Which of 11 crystals of space group P2_13 has a formation energy of −0.81 eV/atom, within 0.04 eV/atom? Candidates are calculated one by one with PBE+U in VASP. The table lists the known mean atomic mass of each candidate.

| candidate | mean atomic mass (u) |
|---|---|
| EuIrAs | 139.7 |
| K3VO3 | 30.9 |
| NaCrAlO4 | 23.7 |
| Cs2RbCoO3 | 65.5 |
| RbK2GdS3 | 59.6 |
| NaCrSiO4 | 23.9 |
| Cs3CrO3 | 71.2 |
| KCrGeO4 | 32.5 |
| CsRb2CrO3 | 57.7 |
| Cs2RbFeO3 | 65.0 |
| Rb3CrO3 | 50.9 |

Among crystals of space group P2_13, earlier results link a higher mean atomic mass to a higher formation energy in most cases. The search uses this to pick the next candidate.

The first crystal calculated is KCrGeO4, with a formation energy of −2.03 eV/atom.

This lies below the target. A crystal with a higher mean atomic mass is tried next: EuIrAs, at 139.7 u. The result is −0.78 eV/atom.

Match found after two runs: this is the crystal that was sought.